Screening of crystals that contain antimony for a target mean nearest-neighbour distance

The task is to find which of 15 crystals that contain antimony has a mean nearest-neighbour distance of 2.531 Å, within 0.030 Å. The mean nearest-neighbour distance is calculated for one candidate at a time with optB88-vdW in CP2K. Known values of the mean atomic mass for all candidates are given in the following table.

| candidate | mean atomic mass (u) |
|---|---|
| SnSb2Te2Se2 (Cm) | 111 |
| TaSbCl8 (Cmmm) | 59 |
| GaBSbP (R3m) | 58 |
| Ga5SbAsP3 (P1) | 64 |
| ZnGeSbP (I2_12_12_1) | 73 |
| Ga5Sb2PN2 (Cm) | 65 |
| SrPbSbI (R3m) | 136 |
| Sb2TeSe2 (R3m) | 106 |
| Ge2Sb2Te5 (P-3m1) | 114 |
| Al6GaSbAs6 (R3m) | 57 |
| In3SbAsP (Cm) | 95 |
| Al7Sb2P5 (R3m) | 42 |
| Al2SbAs (R3m) | 63 |
| AlGa4SbAs4 (Cm) | 73 |
| Bi3SbTe3SeS2 (Cm) | 127 |

Earlier results show that mean nearest-neighbour distances of crystals that contain antimony mostly rise with their mean atomic masses. The choice of candidates follows this.

The search starts with SrPbSbI, which gives 3.232 Å. Since the value is above the target, AlGa4SbAs4 is chosen next for its lower mean atomic mass of 73 u. It yields 2.515 Å. This is the required crystal. The search is complete after two runs.